The aim here is to find which of 10 films with (110) faces has an ionisation energy of 7.005 eV within 0.100 eV, calculating the ionisation energy with PBE0@PBE in GPAW for one candidate at a time. Before these calculations, all structures were relaxed with r2SCAN. For each candidate, the band gap is already known from previous calculations and is shown below.

\begin{tabular}{lrrr}
\hline
candidate & crystal structure & film & band gap (eV) \\
\hline
Cd2Sn3O8(110) & C2/m & 10.9 Å & 3.34 \\
MgO(110) & rock salt & 6.0 Å & 4.37 \\
Li3ICl2(110) & I4/mmm & 11.0 Å & 6.48 \\
MgTe(110) & rock salt & 4.2 Å & 2.95 \\
ZrGeTe4(110) & Cmc2\_1 & 7.7 Å & 1.64 \\
SiGeO4(110) & C222\_1 & 14.9 Å & 6.98 \\
KCl(110) & CsCl type & 7.9 Å & 6.16 \\
HfSnO4(110) & I4\_1md & 4.8 Å & 4.83 \\
AlN(110) & zinc blende & 9.3 Å & 4.65 \\
Ba2YTaO6(110) & Fm-3m & 8.9 Å & 4.45 \\
\hline
\end{tabular}

The choice of candidates was guided by a trend seen earlier for films with (110) faces: where the band gap is larger, the ionisation energy is mostly higher as well.

1. SiGeO4(110) is taken first, and its ionisation energy comes to 9.985 eV.
2. Being too high, the result leads to MgTe(110), a candidate with a smaller band gap of 2.95 eV. Its calculation gives 5.826 eV.
3. From a straight line through the last two results, the target should lie at a band gap of about 4.09 eV. Among the remaining crystals, MgO(110), at 4.37 eV, is closest and gives 6.446 eV.
4. A straight line through the last two results puts the target at a band gap of about 5.65 eV. Of the candidates left, KCl(110) comes nearest, at 6.16 eV, and it gives 6.922 eV.

The value is close enough to 7.005 eV to identify this crystal as the one sought, after four runs.